We search for the biaxial strain in the (001) plane at which the volume per atom of TiNb3O8 (C2/m) reaches 11.46 Å³ within 0.03 Å³, using PBE calculations in VASP 6.6.1. The available settings are limited to -4.5, -3, -1.5 and 0 %.

A first run at 0 % gives a value of 11.69 Å³. The current value is too high. Since stretching a crystal usually gives it more volume, the next run uses -1.5 % and gives 11.56 Å³. A linear estimate from the last two runs places the target near -2.7 %. We run the closest available setting, -3 %, and obtain 11.40 Å³. None of the available settings gives a result within the tolerance. The results for the neighbours -3 % and -1.5 % enclose the target of 11.46 Å³, and -3 % lies nearest with 11.40 Å³. Interpolating linearly between them gives roughly -2.4 % for the target.